Selection of a crystal with a given shear modulus from crystals that contain lead

Using UPET 0.3.1 and PET-OMat-S, the shear modulus is calculated for candidates from a set of 11 crystals that contain lead, one at a time, until a value within 2.0 GPa of 71.0 GPa is found. The candidates and their volume per atom, as obtained in earlier calculations:

| candidate | volume per atom (Å³) |
|---|---|
| Si3Sn4Pb (Cm) | 30.818 |
| Pd4Ge2SnPb (P2_1) | 18.749 |
| Zn3GaNi3Pb (Amm2) | 14.615 |
| Si3Ge5Pb2 (Cm) | 25.924 |
| ScTaPb2O6 (C2/m) | 13.705 |
| PtRhPb4 (I422) | 23.741 |
| HgPbTe2 (P4/mmm) | 32.543 |
| AuRhPb4 (I422) | 24.684 |
| MgGePb2N4 (Aem2) | 15.724 |
| CaFe2PbO6 (P4/mmm) | 11.695 |
| Mg3PbS4 (Pm-3m) | 20.737 |

Earlier results for crystals that contain lead show that those with a larger volume per atom mostly have a lower shear modulus. This guides the choice of candidates.

The search begins with MgGePb2N4, which gives 24.2 GPa. Since the value falls short of the target, the search moves to a smaller volume per atom. CaFe2PbO6, at 11.695 Å³, gives 76.2 GPa. A straight line through the last two results puts the target at a volume per atom of about 12.098 Å³. Of the remaining candidates, ScTaPb2O6 (13.705 Å³) comes nearest. It gives 70.7 GPa. The result agrees with the target of 71.0 GPa within the tolerance. This crystal is therefore the one sought, found after three runs.